**Search over strain along [100] under uniaxial stress for a set volume per atom of Ge4PbO9 (C2)**

Aim: find the strain along [100] under uniaxial stress at which Ge4PbO9 (C2) has a volume per atom of 12.79 Å³ (tolerance 0.01 Å³). Method: r2SCAN, run in VASP. We are restricted to 0, +1.2, +2.4 and +3.6 %. Any other setting cannot be run.

Began at +3.6 % and got 12.99 Å³. The result is too high, and stretching a crystal usually gives it more volume. Moved to +1.2 % accordingly, which gives 12.86 Å³.

A straight line through the last two runs reaches the target at about -0.1 %. Nearest available setting is 0 %, which gives 12.79 Å³. Inside the tolerance, so search finished. Total: three runs.